The question addressed is which strain along [110] under uniaxial stress brings the volume per atom of CdTe (zinc blende) to 35.540 Å³, within 0.020 Å³. Answers are obtained from HSE06 calculations carried out in the unnamed plane-wave code. Calculations are available only at the following settings: -1.6, -0.8, 0, +0.8 and +1.6 %.

At +0.8 %, the initial calculation yields 35.439 Å³.

So far the value is too low. It is known that stretching a crystal usually gives it more volume. The search therefore moves to +1.6 %, and the result is 35.531 Å³.

This agrees with the target of 35.540 Å³ within the tolerance, and the search ends after two runs.